Screening crystals of space group Amm2 for a target minimum direct gap

This workflow searches 10 crystals of space group Amm2 for a minimum direct gap of 1.1 eV, accepting results within 0.2 eV. Each candidate is calculated in turn with r2SCAN in VASP 6.6.1. Earlier calculations give the following values of volume per atom for the candidates.

| candidate | volume per atom (Å³) |
|---|---|
| Zr3TiO8 | 10.99 |
| Zr3GeO8 | 11.08 |
| AlIn3Sb2P2 | 28.72 |
| Ca2TiPbO6 | 13.74 |
| KLaHf2O6 | 13.73 |
| YSc2Al3N6 | 10.67 |
| Ba3SrHf2O8 | 16.25 |
| AlGaIn6Te8 | 33.01 |
| Zr2HfSiO8 | 10.75 |
| Na2PdBr3Cl | 26.86 |

In earlier results for crystals of space group Amm2, crystals whose volume per atom is larger mostly have a minimum direct gap that is smaller. This trend steers the search. The calculation for YSc2Al3N6, the first candidate, yields a minimum direct gap of 1.5 eV. Since the value is too high, KLaHf2O6 is tried next because of its larger volume per atom of 13.73 Å³. Its result is 4.3 eV. Against the rule of thumb, KLaHf2O6 takes the value further from the target. Clearly the volume per atom is not all that matters, and the search goes on. As the value exceeds the target, a crystal with a larger volume per atom is chosen next. This is AlIn3Sb2P2, at 28.72 Å³, and the result is 0.4 eV. The last two results, joined by a straight line, indicate a volume per atom of around 26.03 Å³. The closest candidate still available is Na2PdBr3Cl (26.86 Å³). Its result is 1.0 eV. The value is close enough to 1.1 eV, so this is the crystal required.